Task: find the thickness of a film with (11-20) faces at which CoPdO2 (R-3m) has a mean nearest-neighbour distance of 1.8810 Å (tolerance 0.0010 Å). Calculations are run with PBE in Quantum ESPRESSO. Only the settings 4.3, 5.7, 7.2 and 8.6 Å are available for calculation.

Run 1, at 8.6 Å: 1.9080 Å.

With the first value too high and the first setting already at the edge of the range, all remaining candidates lie on one side. The run at 7.2 Å followed, giving 1.9030 Å.

Right direction, too short a step. A run further on, at 5.7 Å, gives 1.8917 Å.

Since the last step fell short, the setting is moved on to 4.3 Å, which gives 1.8810 Å.

This meets the target of 1.8810 Å within the tolerance. No further runs were made.